This section looks for a crystal among 14 crystals that contain indium whose effective electron mass is 0.083 mₑ, within 0.010 mₑ. Candidates are calculated one after another with LDA in GPAW 26.7.0.

Earlier calculations give the minimum direct gap for every candidate, as listed here.

| candidate | structure | minimum direct gap (eV) |
|---|---|---|
| In4AsP3 | Pmm2 | 0.330 |
| AlGa2In2As5 | Cm | 0.316 |
| Y3In5N8 | Cmm2 | 1.195 |
| GaInP2 | R3m | 0.689 |
| InP | wurtzite | 0.671 |
| ZnAlInS4 | I-4 | 2.158 |
| Sc2GaInO6 | P-3m1 | 2.327 |
| AlGa2InAs4 | Cm | 0.486 |
| YInAg2S4 | I-4 | 1.342 |
| Ga2In2Se3S | P3m1 | 0.551 |
| InAsO4 | I4_1/a | 1.687 |
| InB3P4 | I-42m | 0.572 |
| Al2InP2N | I-4m2 | 0.335 |
| Al3InSb4 | P-4m2 | 1.052 |

Within crystals that contain indium, earlier results point to a larger effective electron mass for those with a larger minimum direct gap, in most cases. This serves as a guide in the search.

A first calculation for AlGa2In2As5 yields an effective electron mass of 0.025 mₑ. That is too low, so a crystal with a larger minimum direct gap comes next: GaInP2, with 0.689 eV. It gives 0.081 mₑ. The search ends here, since this crystal meets the target of 0.083 mₑ.